We have 9 crystals that contain sulfur, and we want to find one with a mean nearest-neighbour distance of 2.752 Å, within 0.020 Å. The mean nearest-neighbour distance is calculated with r2SCAN in VASP, one candidate at a time.

Before we start, it helps to look at the known mean atomic mass of each candidate, listed below.

| candidate | structure | mean atomic mass (u) |
|---|---|---|
| Zn4TeSeS2 | P3m1 | 66.5 |
| Sc2CdS4 | I-4 | 47.2 |
| NaMoSO | R3m | 41.7 |
| Ag2GePbS4 | Ama2 | 78.0 |
| NbInCS | R3m | 62.9 |
| Sc2GeTe2S2 | Imm2 | 68.8 |
| HgS | rock salt | 116.3 |
| Zn2Pb3Se2S3 | Cm | 100.6 |
| CdHg2SnS4 | Pmmm | 95.1 |

Earlier calculations on crystals that contain sulfur show a trend that guides our choice: crystals of this kind with a higher mean atomic mass mostly have a larger mean nearest-neighbour distance.

1. We begin the search with Sc2GeTe2S2. The result is 2.581 Å.
2. Too low. So the next pick has a higher mean atomic mass. CdHg2SnS4, with 95.1 u, gives 2.760 Å.

This matches the target of 2.752 Å, so this crystal is the one we were looking for. The search took two runs.